The task is to find a crystal with a bulk modulus of 88.77 GPa, within 7.00 GPa, among 10 crystals of space group P-3m1 that contain nitrogen. The bulk modulus of each candidate is computed separately with PBE in VASP 6.6.1.

The table lists the formation energy of every candidate, taken from earlier calculations.

```
candidate,formation energy (eV/atom)
GaIn2N3,0.259
YSc2N3,-1.809
SrMg2N2,-0.710
HfTi2N3,-1.722
ScGaInN3,-0.497
MgHg2N2,0.637
Y2InN3,-1.061
Ti2MoN3,-1.212
YAl2N3,-1.153
Ti3CN2,-1.477
```

The choice is guided by a trend seen in earlier results for crystals of space group P-3m1 that contain nitrogen: a higher formation energy mostly comes with a lower bulk modulus.

1. For HfTi2N3, the first candidate, the calculation gives 261.61 GPa.
2. The result exceeds the target. We therefore choose GaIn2N3, whose formation energy is higher (0.259 eV/atom), and obtain 171.30 GPa.
3. This result is too high. A crystal with a higher formation energy is tried next. That is MgHg2N2, with a formation energy of 0.637 eV/atom. It gives 91.01 GPa.

The search therefore ends with this crystal.